Screening lead-doped crystals for a chosen substitution energy

The task is to find which of 9 lead-doped crystals reaches a substitution energy of -0.4 eV ±0.1 eV. Candidates are run one by one with PET-OMAD-S+D3(BJ) in UPET 0.3.1. Each candidate's distance to the site's neighbours, from earlier calculations:

```
candidate    crystal structure                      defect  mean distance to neighbours (Å)
BiSbTe2Se                  R3m  Pb-doped, cell of 35 atoms                             3.05
BiSb5Te6                  P3m1  Pb-doped, cell of 36 atoms                             3.11
InAs               zinc blende  Pb-doped, cell of 32 atoms                             2.71
Al5In2Sb6As                 Cm  Pb-doped, cell of 28 atoms                             2.87
Y2AlGaN4                  P2/m  Pb-doped, cell of 32 atoms                             2.29
GaIn2AsP2                 P3m1  Pb-doped, cell of 24 atoms                             2.68
Ga4AsN3                  P-43m  Pb-doped, cell of 32 atoms                             2.40
InAgS2                   I-42d  Pb-doped, cell of 32 atoms                             2.69
Li2NbBiO6                   R3  Pb-doped, cell of 70 atoms                             2.18
```

Earlier results for lead-doped crystals show that a larger distance to the site's neighbours mostly goes with a lower substitution energy, which guides the choice here. First candidate Pb-doped Li2NbBiO6, result 0.9 eV. Since the value is too high, the next candidate is Pb-doped GaIn2AsP2, whose distance to the site's neighbours is larger (2.68 Å). Result: 1.4 eV. Pb-doped GaIn2AsP2 breaks the rule of thumb and moves away from the target. The distance to the site's neighbours isn't everything. Since the value is too high, the next candidate is Pb-doped BiSb5Te6, whose distance to the site's neighbours is larger (3.11 Å). Result: -0.4 eV. This crystal fits, so the search stops.